**Value of thickness of a film with (110) faces giving a required minimum direct gap for LiCl (rock salt)**

Which thickness of a film with (110) faces gives LiCl (rock salt) a minimum direct gap of 5.243 eV, within 0.009 eV? This is determined with PBE+D3 in GPAW 26.7.0. Before these calculations, each structure was relaxed with PBEsol. No settings other than 5.4, 9, 12.6 and 16.1 Å are available for runs.

First run at 5.4 Å: 4.605 eV.

Run one, at the limit of the range, gave too low a value, which leaves the settings on one side. Of these, 12.6 Å is next and yields 5.214 eV.

Going further, to 16.1 Å, gives 5.237 eV.

The result is within the tolerance, and the search stops.